In this exercise, the uniaxial strain along z is varied until the volume per atom of SiO2 (rutile) lies within 0.01 Å³ of 7.95 Å³. The volume per atom is calculated with PBE in the unnamed plane-wave code. The settings that can be run are -3, -2.4, -1.8, -1.2, -0.6 and 0 %, and nothing in between.

The first run, at -0.6 %, gives 8.00 Å³.
So far the result is too high, and it is known that stretching a crystal usually gives it more volume. The search therefore continues with -2.4 % and obtains 7.85 Å³.
From a linear estimate based on the last two runs, the target lies near -1.20 %. The closest setting we can use is -1.2 %, giving 7.95 Å³.
Since this is within the tolerance, no further runs are needed. In total the search took three runs.

In the table that follows, the runs described above are given in the same order as they were run.

| strain (%) | volume per atom (Å³) |
|---|---|
| -0.6 | 8.00 |
| -2.4 | 7.85 |
| -1.2 | 7.95 |